The objective was a formation energy of -0.644 eV/atom (tolerance 0.002 eV/atom) for MgSnPb4S6 (P2/m), adjusted through the share of S replaced by Se. Runs were done in UPET with PET-OMAD-S. The available runs covered 0, 33.3, 66.7 and 100 %, and nothing in between or beyond.

A first calculation at 66.7 % returned -0.627 eV/atom.

The first value was above the target. A probe at 100 % was made next and yielded -0.619 eV/atom.

The value moved away from the target, so the direction was reversed. At 0 % the result was -0.665 eV/atom.

By linear estimate from the two latest runs, the target lay near 46 %. The next run used 33.3 % and gave -0.645 eV/atom.

The search ended at 33.3 %, where -0.645 eV/atom met the target. It required four runs in all.

A complete log of the runs, in order of execution, follows.

```
share replaced (%),formation energy (eV/atom)
66.7,-0.627
100,-0.619
0,-0.665
33.3,-0.645
```